**Matching a wanted minimum direct gap within crystals that contain silicon: a computational search**

Which of 10 crystals that contain silicon has a minimum direct gap of 1.45 eV, within 0.10 eV? We calculate the minimum direct gap one candidate at a time with WC in GPAW 26.7.0. All structures had been relaxed with r2SCAN before these calculations. The mean atomic mass is already known for each candidate and is listed below.

```
candidate,mean atomic mass (u)
SnSiO4 (R-3m),35.13
ZnSiPbSe4 (I-4),88.08
Si2PbN4 (P2_1/m),45.63
Hf3Si3N8 (C2),52.27
SiGe (Ama2),50.36
Hf2SiSnO8 (I-4m2),52.65
TiSiO4 (Pmc2_1),23.32
Mg4Si3GeN8 (P1),22.89
Zr2SiGeO8 (Cm),34.26
HfSiSn2O8 (R3m),47.67
```

We are guided by a trend from earlier results for crystals that contain silicon: a higher mean atomic mass mostly comes with a smaller minimum direct gap.

The first candidate is TiSiO4, with a minimum direct gap of 3.76 eV. The result is above the target. Next is Hf2SiSnO8, with a higher mean atomic mass of 52.65 u, giving 3.49 eV. The value is above the target. The next candidate should have a higher mean atomic mass. ZnSiPbSe4 has 88.08 u, and it gives 1.39 eV. This crystal fits the search, and no further candidates need to be checked.